Using r2SCAN in VASP 6.6.1, we determine at which biaxial strain in the (0001) plane the strain normal to the plane of HfTiNi2O6 (R3) comes to 0.61 %, within 0.10 %. The runs were limited to -1.6, -0.8, +0.8 and +1.6 %, and any answer has to be chosen from among these settings.

A first calculation at +1.6 % yields -1.45 %. Because a crystal that is stretched in a plane usually gets thinner across it, a result that is too low tells us which side to search on. The next run uses +0.8 % and gives -0.77 %. A straight line through the last two runs reaches the target at about -0.82 %. The nearest available setting is -0.8 %, which gives 0.67 %. Since this lies within the tolerance, the search is finished.